Among 13 films that contain nickel, which one reaches a maximum atomic spin moment of 3.06 μB within 0.09 μB? The maximum atomic spin moment is calculated for a single candidate at a time, using PBEsol in SIESTA 5.4.2. We took the crystal structures as relaxed beforehand with PBE. Earlier calculations provide the density of states near the Fermi level of every candidate. We collect them in the following table.

| candidate | crystal structure | film | DOS within 0.2 eV of the Fermi level (states/eV per atom) |
|---|---|---|---|
| AlCo2Ni2Pt(001) | – | 13 Å, Al at the surface | 1.2 |
| NiAu(10-10) | R-3m | 6.5 Å | 1.6 |
| CrNiTe2(010) | Imm2 | 17.1 Å | 0.7 |
| CoNiCu(110) | I4mm | 3.5 Å | 1.1 |
| CoNiSi(110) | half-Heusler | 9.5 Å | 1.6 |
| Fe3CoNi2(010) | C2/m | 3.6 Å | 1.4 |
| CoNi3B2(110) | Fmm2 | 3.6 Å | 1.0 |
| Ni3CuPt2(110) | – | 12 Å, Cu at the surface | 1.5 |
| Ni3Pt2(100) | C2/m | 3.7 Å | 1.9 |
| NiPt2Mo(100) | – | 9 Å, Ni at the surface | 1.2 |
| Ni3Pd2(001) | C2/m | 10.9 Å | 1.7 |
| Fe2CoNiB2(110) | Fmm2 | 7.2 Å | 0.8 |
| Co2Ni2AuPt(001) | – | 13 Å, Au at the surface | 1.3 |

Previous results for films that contain nickel point to a simple trend, in which those with a higher density of states near the Fermi level mostly have a smaller maximum atomic spin moment. The choice of candidates follows this trend. The first candidate is CrNiTe2(010), and its maximum atomic spin moment comes out as 4.03 μB. The value is too high. CoNiCu(110) has a higher density of states near the Fermi level, namely 1.1 states/eV per atom, so it comes next, giving 1.89 μB. That is too low, so next comes a crystal with a lower density of states near the Fermi level: Fe2CoNiB2(110), whose density of states near the Fermi level is 0.8 states/eV per atom. It gives 2.86 μB. After three runs, the search stops without finding the crystal. The rule behind the search places its density of states near the Fermi level between 0.7 states/eV per atom and 0.8 states/eV per atom, and no candidate left untried has a value there. The nearest we came was Fe2CoNiB2(110), with 2.86 μB.